The task is to find which of 9 crystals that contain indium has an electronic permittivity of 5.16, within 0.10. We shall calculate the electronic permittivity with r2SCAN in the unnamed code, taking one candidate after another. Note for beginners: the structures were not relaxed with the same method. That step was done beforehand with PBEsol.

Earlier calculations provide the following values of the minimum direct gap for the candidates.

```
candidate  structure  minimum direct gap (eV)
Sc3InN4         C2/m                    1.787
Al2GaInN4        I-4                    2.548
ScGa2InN4       P3m1                    1.514
AlInO3      P6_3/mmc                    3.305
InBiS3           R3c                    1.731
Y2ScInN4        C2/m                    1.814
Sc4GaInN6         Pm                    1.491
ScInN2          C2/m                    1.881
ScInN2          R-3m                    3.103
```

We can use earlier results for crystals that contain indium here: those with a larger minimum direct gap mostly have a lower electronic permittivity, so this guides the choice.

The search starts with ScInN2 (C2/m), for which we obtain 8.36. The result is above the target, so the next candidate should have a larger minimum direct gap. We choose AlInO3, with 3.305 eV, and get 3.64. We are below the target, so we go to Al2GaInN4, whose minimum direct gap is smaller at 2.548 eV. This gives 5.19. That falls within the tolerance, so the search among the crystals is complete.